### Finding the strain along [100] under uniaxial stress that gives TiTa2NbC4 (C2/m) a chosen density

The task here is to find the strain along [100] under uniaxial stress that brings the density of TiTa2NbC4 (C2/m) to 10.32 g/cm³, with a tolerance of 0.01 g/cm³. The answer comes from calculations with r2SCAN using VASP 6.6.1. Calculations are available only at the following settings: -1, 0, +1 and +2 %.

The search begins at 0 %, where the result is 10.44 g/cm³. The value so far is too high. Since stretching a crystal usually lowers its density, the next setting should lie on the side this indicates, so we try +2 %. It gives 10.32 g/cm³. The search therefore ends after two runs, since the result is within the tolerance.